This brief looks among 10 crystals that contain oxygen for one with a band gap of 2.761 eV, with a tolerance of 0.200 eV. Runs use PBEsol in CP2K 2026.2, one candidate at a time. Structures had been relaxed with LDA prior to these runs. The table shows the mean atomic mass, which is known for all candidates.

```
candidate   structure  mean atomic mass (u)
Li2NbOsO6          R3                    39
ScAlO3           C2/m                    24
LiCrO2           C2/m                    23
BaSrZnMoO6       R-3m                    48
NbSnPb2O6      P4/mmm                    72
ZrSiO4           Pmmn                    31
Ta3NbO10           Pm                    57
BaSrTi2O6       Fm-3m                    42
SiO2         P4_12_12                    20
Sc2AlGaO6       P-6m2                    28
```

For crystals that contain oxygen, earlier results show mean atomic mass and band gap mostly moving in opposite directions: a higher mean atomic mass usually means a smaller band gap. I pick candidates accordingly.

My first run is for Sc2AlGaO6. The band gap is 3.298 eV.

Above the target, so the next candidate should have a higher mean atomic mass. Li2NbOsO6, at 39 u, gives 0.000 eV.

A straight line through the last two results puts the target at a mean atomic mass of about 30 u. Of those left, ZrSiO4 comes nearest (31 u), and it gives 2.508 eV.

After three runs, I find no untried candidate with a mean atomic mass between 28 u and 31 u, which is the range where the results so far and the search rule place the wanted crystal. The closest result was that of ZrSiO4, at 2.508 eV.